### Search over biaxial strain in the (0001) plane for the target volume per atom of Ga6AsP2N3 (P3m1)

The aim here is to find the biaxial strain in the (0001) plane at which Ga6AsP2N3 (P3m1) has a volume per atom of 15.87 Å³, to within 0.06 Å³. The runs were done with PET-OMat-S in UPET 0.3.1. Calculations are available only at the following settings: -2.4, -1.2, 0, +1.2 and +2.4 %.

The first run, at +1.2 %, gives 16.76 Å³. The value so far is too high. Since stretching a crystal usually gives it more volume, the next setting to try is −1.2 %, which gives 16.17 Å³. A straight-line estimate through the last two runs lands at about −2.4 %. Since −2.4 % is the nearest available setting, that was run next, giving 15.88 Å³. This is within the tolerance of the target, so the search stops here after three runs.